## A crystal with a set density among crystals that contain phosphorus

Target: a density of 2.84 g/cm³, within 0.10 g/cm³. Candidates: 8 crystals that contain phosphorus. Method: PBEsol+D4 in VASP, one candidate per run. Each candidate's mean atomic mass is known in advance and listed below.

```
candidate,structure,mean atomic mass (u)
BPO4,I-4,17.6
InP,rock salt,72.9
GaP,wurtzite,50.3
LaP,rock salt,84.9
GaP,zinc blende,50.3
TaP,I4_1md,106.0
MgGeP2,I-42d,39.7
BP,zinc blende,20.9
```

Among crystals that contain phosphorus, earlier results link a higher mean atomic mass to a higher density in most cases. The search uses this.

1. The first candidate is GaP (wurtzite), with a density of 4.25 g/cm³.
2. Above the target. Next is MgGeP2, whose mean atomic mass is lower at 39.7 u, giving 3.06 g/cm³.
3. This is too high, so the next candidate has a lower mean atomic mass: BP, at 20.9 u. It gives 3.05 g/cm³.
4. Since the result lies above the target, BPO4 comes next, with a lower mean atomic mass of 17.6 u. Its value is 2.80 g/cm³.

That matches the target of 2.84 g/cm³, so this is the crystal sought. The search ends after four runs.